### Finding a crystal with a required density among crystals of space group R3m

In this example we ask which of 10 crystals of space group R3m has a density of 3.241 g/cm³, within 0.200 g/cm³. The density is calculated for one candidate at a time, using PET-OMat-S in UPET.

We already know the mean atomic mass of all candidates. It is listed below.

\begin{tabular}{lr}
\hline
candidate & mean atomic mass (u) \\
\hline
MnAlSbS & 58.94 \\
Cd5TeSe2S2 & 91.17 \\
LaH3C3O6 & 21.07 \\
ZnPbS2 & 84.17 \\
NbSi3Ge3C & 50.88 \\
B2SbP & 43.59 \\
Ni3Ag4Ir & 99.97 \\
Ga3In2N5 & 50.88 \\
AlCoNi2 & 50.83 \\
Sc2SeC & 45.22 \\
\hline
\end{tabular}

For crystals of space group R3m, earlier results suggest a simple rule: where the mean atomic mass is higher, the density is mostly higher as well. We let this rule guide the search.

1. A first calculation is made for B2SbP. The result is 4.832 g/cm³.
2. This is too high, so we next choose a crystal with a lower mean atomic mass: LaH3C3O6, whose mean atomic mass is 21.07 u. It gives 3.187 g/cm³.

This crystal therefore meets the target of 3.241 g/cm³, and the search is complete. It took two runs.